### Finding the biaxial strain in the (0001) plane that gives GeSnSeS (R3m) the wanted volume per atom

The aim is to find the biaxial strain in the (0001) plane at which GeSnSeS (R3m) reaches a volume per atom of 24.656 Å³, to within 0.020 Å³. We use r2SCAN calculations, run in VASP 6.6.1. The settings we can compute are limited to 0, +1.5, +3 and +4.5 %.

We start at +3 %, which gives 24.896 Å³.

With the value too high at this point, the physics helps: stretching a crystal usually gives it more volume. Following that, the next setting is 0 %, which gave 24.647 Å³.

That is inside the tolerance for a target of 24.656 Å³, so we stop after two runs.

For reference, interpolation between the runs gives about +0.11 % for exactly 24.656 Å³.